To find the biaxial strain in the (0001) plane at which MgZnO2 (P-6m2) had an in-plane stress of −2.365 GPa, within 0.500 GPa, a series of PET-MAD-S 1.6 calculations was run in UPET 0.3.1. Runs were possible at -2, -1, +1 and +2 % and at no intermediate or further settings.

At +2 %, the first run gave 4.367 GPa. Because more stretching needs more tensile stress, and the value obtained so far was too high, the appropriate next setting was −1 %. It gave −2.602 GPa.

This met the target within the tolerance, which concluded the search. According to an interpolation between the runs, exactly −2.365 GPa corresponded to about −0.90 %.